**Among crystals of space group Pmm2, a crystal with the wanted bulk modulus**

We search 15 crystals of space group Pmm2 for a bulk modulus of 137.1 GPa, within 9.0 GPa, and calculate the bulk modulus for one candidate at a time with PET-MAD-S 1.6 in UPET 0.3.1.

Each candidate's mean nearest-neighbour distance is known from earlier calculations. The values are as follows.

| candidate | mean nearest-neighbour distance (Å) |
|---|---|
| GeSnPb2 | 2.7816 |
| Al2GaInSb2As2 | 2.5538 |
| Si3SnC4 | 1.9204 |
| MgZnO2 | 1.9690 |
| GaBAsP | 2.1477 |
| Mg3BiAs | 2.7334 |
| NbW3C2N2 | 2.1825 |
| Nb3AlPtMo3 | 2.5720 |
| CuAg5Sb2 | 2.9064 |
| Si3PbC4 | 1.9307 |
| YScIn2N4 | 2.2994 |
| HfTiNb2N4 | 2.1615 |
| GaInSbAs | 2.5861 |
| Nb4CN3 | 2.1987 |
| ZnCdSeS | 2.4367 |

For crystals of space group Pmm2, earlier results link a larger mean nearest-neighbour distance to a lower bulk modulus in most cases, and this guides the choice. We begin the search with GeSnPb2. Its bulk modulus comes out as 40.6 GPa. With the result below the target, we turn to a smaller mean nearest-neighbour distance. The candidate ZnCdSeS has a mean nearest-neighbour distance of 2.4367 Å and gives 60.2 GPa. To raise the result, we look for a crystal with a smaller mean nearest-neighbour distance. GaBAsP, at 2.1477 Å, gives 104.4 GPa. A straight line through the last two results places the target at a mean nearest-neighbour distance of about 1.9339 Å. Of the remaining candidates, Si3PbC4 comes closest (1.9307 Å), and it gives 190.3 GPa. From a linear estimate based on the last two results, we expect the target near a mean nearest-neighbour distance of 2.0651 Å. The nearest remaining candidate is MgZnO2, at 1.9690 Å, which yields 133.9 GPa. The search stops here, after five runs, because this crystal meets the target closely enough.